Among 8 crystals that contain indium, we look for one with an effective electron mass of 0.361 mₑ, within 0.005 mₑ, calculating each candidate separately with r2SCAN in GPAW 26.7.0. Structural relaxation was done beforehand, with LDA. Earlier calculations give the band gap for every candidate, as shown in the table.

```
candidate    structure  band gap (eV)
AlGa2InS6           R3            1.8
Al3In3As5P        P3m1            1.2
InCdS2Cl          P2/m            1.2
Ga5InAs3P3        P3m1            0.7
Al2In2As3P          Pm            1.3
Al2In2SbAs3         Pm            1.0
In2AsP          Pmn2_1            0.7
Al3InN4          Pm-3m            2.8
```

Within crystals that contain indium, those with a larger band gap have mostly shown a larger effective electron mass in earlier results, and this guides the search. We start with Al2In2SbAs3, which gives 0.090 mₑ. Since the value is too low, we turn to Al3InN4, with a larger band gap of 2.8 eV. The result is 0.362 mₑ. With this result, the search has found its crystal after two runs.